Which strain along [0001] under uniaxial stress gives Cu6Hg3As4S12 (R3) the wanted mean nearest-neighbour distance

At which strain along [0001] under uniaxial stress does the mean nearest-neighbour distance of Cu6Hg3As4S12 (R3) come to 2.308 Å, within 0.001 Å? This was answered with PBEsol calculations in the unnamed plane-wave code. Runs were possible only at -1.5, 0, +1.5 and +3 %.

The first run, at -1.5 %, gave 2.294 Å.

It is known that stretching a crystal usually moves its atoms apart. Because the current value was too low, 0 % was chosen next. It gave 2.299 Å.

A straight line through the last two runs reached the target at about +2.7 %. The nearest available setting, +3 %, gave 2.308 Å.

This was close enough to 2.308 Å to end the search. In total it took three runs.

The runs were carried out in the following order.

```
strain (%)	mean nearest-neighbour distance (Å)
-1.5	2.294
0	2.299
3	2.308
```